Which of the crystals that contain silver has the wanted density

There are 14 crystals that contain silver to choose from. We want one with a density of 10.42 g/cm³, give or take 0.20 g/cm³. We calculate one candidate at a time with LDA in SIESTA. For each candidate, the mean atomic mass is known in advance. The values are listed here.

```
candidate        structure  mean atomic mass (u)
Li2Ag4S3             P-3m1                  60.2
LiAgSnN2             P-4m2                  52.3
LiAg2F4             spinel                  42.7
Al4Ni2CuAg          P4/mmm                  49.6
ScAlAg2            Heusler                  71.9
BaAlAgH6             F-43m                  30.9
CuAgBi2O4            P-6m2                  81.7
AlAg                 Fd-3m                  67.4
Ag3Ir           Cu3Au type                 129.0
Ni8Cu2Ag2Sn3Sb      I4/mmm                  80.6
InAg6Sn             P4/mmm                 110.1
AgSbSe2               R-3m                  96.9
Mg2AgSb            Heusler                  69.6
Nb2AgRu3              R-3m                  99.5
```

The choice was guided by earlier results for crystals that contain silver. In that group, those with a higher mean atomic mass mostly have a higher density.

We start with Ni8Cu2Ag2Sn3Sb. The result is 10.12 g/cm³. That value is too low. We move to a higher mean atomic mass and take CuAgBi2O4, whose mean atomic mass is 81.7 u. The result is 7.75 g/cm³. The result for CuAgBi2O4 moved away from the target. This goes against the rule of thumb. So mean atomic mass is not all that counts. We continue the search. Since the result is too low, we look for a higher mean atomic mass. InAg6Sn has 110.1 u. Its result is 10.45 g/cm³. This is within the tolerance. So this crystal is the one, found after three runs.